### Looking through crystals of space group P6_3/mmc for a given band gap

Which of 10 crystals of space group P6_3/mmc has a band gap of 1.07 eV, within 0.10 eV? We calculate the band gap for one candidate at a time with G0W0@PBE in VASP. All structures used here had first been relaxed with rev-vdW-DF2. The table below lists the known mean atomic mass of each candidate.

| candidate | mean atomic mass (u) |
|---|---|
| AlN | 20.5 |
| WSe2 | 113.9 |
| C | 12.0 |
| CrSe2 | 70.0 |
| GaN | 41.9 |
| WO2 | 71.9 |
| WTe2 | 146.3 |
| ZnO | 40.7 |
| BN | 12.4 |
| GaS | 50.9 |

Earlier results for crystals of space group P6_3/mmc show that those with a higher mean atomic mass mostly have a smaller band gap, and we use this to guide the choice.

1. Our first choice is GaN. Its band gap is 2.41 eV.
2. Too high, so we move to a higher mean atomic mass and try WO2 (71.9 u). Its result is 1.73 eV.
3. The straight line through the last two results meets the target at a mean atomic mass of about 101.0 u, so WSe2, with 113.9 u, comes next. It gives 1.37 eV.
4. The value is too high. WTe2 has a higher mean atomic mass, namely 146.3 u, so it comes next, giving 1.10 eV.

Its value matches the target of 1.07 eV within the tolerance, so this is the crystal the search was meant to find.